Setting the biaxial strain in the (110) plane to reach a chosen mean nearest-neighbour distance in ZnSe (zinc blende)

At which biaxial strain in the (110) plane does the mean nearest-neighbour distance of ZnSe (zinc blende) come to 2.427 Å? We accept results within 0.002 Å. The calculations use PBEsol in VASP 6.6.1. Only the following settings are possible for the runs: -2.25, -1.5, -0.75 and 0 %.

We start at 0 %. The result is 2.441 Å. It is known that stretching a crystal usually moves its atoms apart. The current value is too high, so the next setting was -0.75 %. This run gave 2.431 Å. The last step helped, but it was too small. The next run is at -1.5 %, further on. It gives 2.421 Å. Between -1.5 % and -0.75 % there is no other setting. The target of 2.427 Å lies between their results, but neither is within the tolerance. The closest is -0.75 %, with 2.431 Å. A linear estimate gives about -1.05 %.

Table of all runs, in the order they were carried out:

```
strain (%),mean nearest-neighbour distance (Å)
0,2.441
-0.75,2.431
-1.5,2.421
```